Choosing the biaxial strain in its plane that gives CaPb3I8 (single layer) a target minimum direct gap

For CaPb3I8 (single layer), we look for the biaxial strain in its plane at which the minimum direct gap comes to 3.014 eV, allowing a deviation of 0.004 eV. Each run uses PBE+D3(BJ) in VASP. The crystal structures used here had previously been relaxed with PBE. Calculations are available only at the following settings: 0, +0.75, +1.5 and +3 %.

We begin at 0 % and obtain 3.103 eV.

Here the first result is too high, and it came from an extreme setting. That leaves settings on one side only. Taking +1.5 % next, we obtain 3.058 eV.

Fitting a straight line to the last two results puts the target at roughly +2.97 %. Running at +3 %, the nearest setting, gives 3.017 eV.

With this result inside the tolerance, the search ends after three runs.

Gathered in one place, the runs of this exercise are listed below in the sequence in which they were made.

| strain (%) | minimum direct gap (eV) |
|---|---|
| 0 | 3.103 |
| 1.5 | 3.058 |
| 3 | 3.017 |